Goal: find the biaxial strain in the (0001) plane at which the minimum direct gap of Al2O3 (R-3) reaches 5.98 eV, within 0.03 eV. Calculations with PBEsol in VASP are used to answer this. Of all possible settings, only -0.8, 0, +0.8 and +1.6 % can be used in a run.

A first run is made at 0 % and gives 5.84 eV.

That is too low, and one run does not show which way to move, so a second run goes at +0.8 %. It gives 5.64 eV.

A straight line through the last two runs reaches the target near -0.56 %. The nearest available setting is -0.8 %, which gives 5.98 eV.

This meets the tolerance. Search finished.